We seek the strain along [110] under uniaxial stress that brings the mean nearest-neighbour distance of Cu2ZnSnS4 (I-4) to 2.2965 Å, within 0.0005 Å, using SG4 calculations in VASP. Restriction: the setting is limited to -3.6, -2.4, -1.2 and 0 %.

Starting at -3.6 %: 2.2891 Å. It is known that stretching a crystal usually moves its atoms apart. With the value too low, the search moves to -1.2 %, which gives 2.2962 Å. The target is 2.2965 Å, and this result is within the tolerance. Total: two runs.